Crystals that contain sodium selected by their band gap

We ask which of 13 crystals that contain sodium has a band gap of 2.5 eV, within 0.1 eV. The band gap is calculated with PBE in FLEUR MaX-R8.1, one candidate at a time. The crystal structures entering these calculations had been relaxed with r2SCAN in a prior step.

The following table gives the mean atomic mass, already available for all candidates.

```
candidate         structure  mean atomic mass (u)
Na2HgO2              I4/mmm                    56
NaLaHf2O6             Fm-3m                    61
NaLaZr2O6             Fm-3m                    44
NaBiS2             I4_1/amd                    74
NaLaO2                 R-3m                    48
NaNbO3                  R3m                    33
Na4PtRuSb4             C2/m                    88
Na3Sb              P6_3/mmc                    48
NaSn2As2               R-3m                    82
NaSc2AgTe2Se2        P4/mmm                    79
NaAlAg3              P6/mmm                    75
NaBiSO               I4_1md                    70
RbNaSe         half-Heusler                    62
```

Within crystals that contain sodium, earlier results link a higher mean atomic mass to a smaller band gap in most cases, which offers a guide for the search.

We begin with Na4PtRuSb4, for which the calculation gives 0.0 eV. As the value is too low, the next candidate should have a lower mean atomic mass. For Na2HgO2, with 56 u, the calculation gives 1.8 eV. A linear estimate from the last two results suggests a mean atomic mass near 44 u. The closest remaining candidate is NaLaZr2O6, with 44 u, which yields 2.6 eV. That crystal meets the target within the tolerance, so the search concludes here, having taken three runs.